# Finding the biaxial strain in the (111) plane for a target volume per atom in ZnTe (zinc blende)

The task is to find the biaxial strain in the (111) plane that gives ZnTe (zinc blende) a volume per atom of 27.73 Å³. The result may differ from the target by 0.03 Å³. Each run uses PBEsol in Quantum ESPRESSO. We can run calculations at the following settings only: -0.5, 0, +0.5 and +1 %.

The search starts at 0 %. The result is 27.88 Å³.

The last value was too high. It is known that stretching a crystal usually gives it more volume. We therefore try −0.5 %. With this setting the result is 27.71 Å³.

That meets the target of 27.73 Å³. No further runs are needed.